### Search for a target Fermi velocity among crystals of space group P4/mmm

Among 12 crystals of space group P4/mmm, one with a Fermi velocity of 5.6 ×10⁵ m/s, to within 0.2 ×10⁵ m/s, is sought. Each candidate is calculated in turn with PBEsol+SOC in FLEUR MaX-R8.1. All calculations use crystal structures relaxed previously with r2SCAN. Known values of the mean atomic mass for all candidates are given below.

```
candidate  mean atomic mass (u)
Al2SbP                     51.7
Pt3Ru                     171.6
Zr2TiAl                    64.3
Zr2TiZn                    73.9
Al2SbAs                    62.7
TiGa3                      64.3
TiAg3                      92.9
Al3Co                      35.0
Al3Cu                      36.1
Al3Pt                      69.0
Al3Mo                      44.2
Zr2TiIn                    86.3
```

For crystals of space group P4/mmm, earlier results link the mean atomic mass to the Fermi velocity: where the mean atomic mass is higher, the Fermi velocity is mostly lower. The choice of candidates follows this. The first candidate is Zr2TiIn, with a Fermi velocity of 2.8 ×10⁵ m/s. Since the value is below the target, Al3Mo is chosen for its lower mean atomic mass of 44.2 u. Its result is 5.5 ×10⁵ m/s. The search ends with this crystal, which meets the target of 5.6 ×10⁵ m/s after two runs.